The search concerned 11 crystals of space group Im-3m. A density of 9.2 g/cm³, with a tolerance of 0.2 g/cm³, was to be found, and the candidates were calculated one at a time at the PBE level with CP2K 2026.2.

Known values of the mean atomic mass for the candidates are listed as follows.

```
candidate	mean atomic mass (u)
Ba4Zr3TaO12	60
Hf4Co7Ge6	92
AgSe3	86
Ag4Pt	125
Ti4Co7Ge6	61
Al4Rh3Ir	76
Li4Pt	45
AgS3	51
Zr4Co7Ge6	71
BaSr3Sn4O12	53
Al4Ni3Rh	48
```

In earlier results for crystals of space group Im-3m, candidates with a higher mean atomic mass mostly showed a higher density as well. The search is directed accordingly.

1. A first calculation for Ba4Zr3TaO12 gave 6.6 g/cm³.
2. A result below the target was obtained, so Hf4Co7Ge6 was selected, having a higher mean atomic mass of 92 u. The calculation gave 10.7 g/cm³.
3. A linear estimate from the last two results indicated a mean atomic mass of about 80 u. The nearest remaining candidate, Al4Rh3Ir (76 u), yielded 9.3 g/cm³.

The target of 9.2 g/cm³ is thus met within the tolerance, and the search is concluded after three runs.